### Screening crystals that contain zirconium for a given effective hole mass

The aim is to find which of 10 crystals that contain zirconium has an effective hole mass of 0.453 mₑ, to within 0.020 mₑ. The effective hole mass is calculated for one candidate at a time with GLLB-SC in GPAW. Each structure had already been relaxed with r2SCAN+D3(BJ), and these calculations were performed on the resulting geometries. Earlier calculations give the following values of minimum direct gap for the candidates.

\begin{tabular}{lrr}
\hline
candidate & structure & minimum direct gap (eV) \\
\hline
ZrSnSe2S2 & P3m1 & 2.006 \\
ZrHfTiS6 & R3 & 1.869 \\
ZrSeS & C2/m & 1.563 \\
ZrSn3Se4S4 & P-3m1 & 1.785 \\
ZrS2 & CdI2 type & 2.682 \\
ZrI4 & P2/c & 3.103 \\
ZrPtS4 & P2/m & 1.490 \\
ZrHf4Se10 & C2/m & 1.204 \\
ZrHfSe3S & Cm & 1.226 \\
ZrHfS4 & C2/m & 1.985 \\
\hline
\end{tabular}

The choice is guided by earlier results for crystals that contain zirconium, in which a larger minimum direct gap usually accompanies a larger effective hole mass. The first candidate is ZrSeS, whose effective hole mass comes out at 0.768 mₑ. With the value above the target, a candidate with a smaller minimum direct gap is needed, and ZrHfSe3S (1.226 eV) gives 0.327 mₑ. With the value below the target, a candidate with a larger minimum direct gap is needed, and ZrPtS4 (1.490 eV) gives 0.615 mₑ. On the basis of the search rule and the values obtained, the required minimum direct gap lies between 1.226 eV and 1.490 eV. None of the candidates not yet calculated has a minimum direct gap in this interval, and the search therefore stops here. The nearest value obtained was 0.327 mₑ, for ZrHfSe3S.